This search looks for the biaxial strain in the (0001) plane that brings the in-plane stress of MgGeN2 (R3m) to −4.314 GPa. A deviation of up to 0.800 GPa is accepted. All runs use PBE in VASP 6.6.1. The set of possible settings was limited to -2.4, -1.2, +1.2 and +2.4 %.

A first calculation at +2.4 % returns 6.732 GPa.
The result so far is too high. It is known that more stretching needs more tensile stress. The next run therefore uses −1.2 %. It gives −3.953 GPa.
The result is within the tolerance. No further runs are needed.